# Finding a crystal with a given shear modulus among crystals that contain lead

Which of 11 crystals that contain lead has a shear modulus of 8 GPa, within 1 GPa? To answer this, the shear modulus was calculated for one candidate at a time with PET-OMat-S in UPET 0.3.1. The mean nearest-neighbour distance of each candidate, known from earlier calculations, is listed in the following table.

```
candidate           structure  mean nearest-neighbour distance (Å)
Si4Ge5Pb2C               P3m1                               2.3756
RbPbBr3      cubic perovskite                               3.2388
Fe2SnPbO6              P4/mmm                               2.1010
CdPb3Se4                Pm-3m                               3.0599
ThCoPb                  P-62m                               2.8991
Sn2PbTe2Se               P3m1                               3.0940
MgPb4SeS4                  Cm                               2.8179
SnPb3TeSe2S              Pmmm                               3.0543
Mg10InPb                P-62m                               3.1918
Ti6GaPb                 P-6m2                               2.8899
SiGePb2                   R3m                               2.7412
```

Earlier results for crystals that contain lead show that those with a larger mean nearest-neighbour distance mostly have a lower shear modulus. This trend guided the choice of candidates.

The search opens with SnPb3TeSe2S, whose shear modulus comes out at 22 GPa. As the value is above the target, RbPbBr3 is chosen next for its larger mean nearest-neighbour distance of 3.2388 Å, and it gives 8 GPa. This matches 8 GPa within the tolerance, and the search ends with this crystal.